Using r2SCAN in VASP, we calculate the density of candidates from a set of 13 crystals of space group Immm that contain oxygen, one at a time, until one lies within 0.1 g/cm³ of 7.6 g/cm³. The following table gives the known mean atomic mass for each candidate.

| candidate | mean atomic mass (u) |
|---|---|
| Hf3WO8 | 71 |
| Hf2TiO6 | 56 |
| TiSi3O8 | 22 |
| GeSn3O8 | 46 |
| TiTa2NbO8 | 53 |
| SiGe3O8 | 31 |
| Mo3PbO8 | 52 |
| Sc2TaN3O | 47 |
| Sn3PbO8 | 58 |
| VSn3O8 | 45 |
| Y2TaN3O | 60 |
| Y2TaNbO8 | 48 |
| La2TaN3O | 74 |

For crystals of space group Immm that contain oxygen, earlier results suggest that the mean atomic mass and the density rise together: a higher mean atomic mass mostly means a higher density. The choice of candidate follows this rule.

First we calculate La2TaN3O and get 8.2 g/cm³.

Since the result is too high, the next candidate should have a lower mean atomic mass. We take Hf3WO8 (71 u) and get 9.6 g/cm³.

The result for Hf3WO8 breaks the rule of thumb, a reminder that the mean atomic mass is not the only factor. The search continues. To bring the result down, we choose Mo3PbO8, whose mean atomic mass of 52 u is lower. Its result is 6.9 g/cm³.

The value is below the target, so we go to a higher mean atomic mass. Sn3PbO8, with 58 u, gives 7.6 g/cm³.

We found it: Sn3PbO8 comes out at 7.6 g/cm³, within tolerance, after four runs.